# NbC (rock salt): finding the pressure that gives a target volume per atom

To find the pressure at which NbC (rock salt) has a volume per atom of 11.05 Å³, within 0.01 Å³, a series of PBEsol calculations was run in CP2K 2026.2. Runs can be performed at 0, 1.5, 3 and 4.5 GPa, and at no settings in between.

The first run, at 0 GPa, gives 11.15 Å³.

At this point the result is too high. It is known that pressure lowers the volume per atom. This points the search toward 3 GPa, where the value is 11.05 Å³. Since this falls within the tolerance, the search is finished.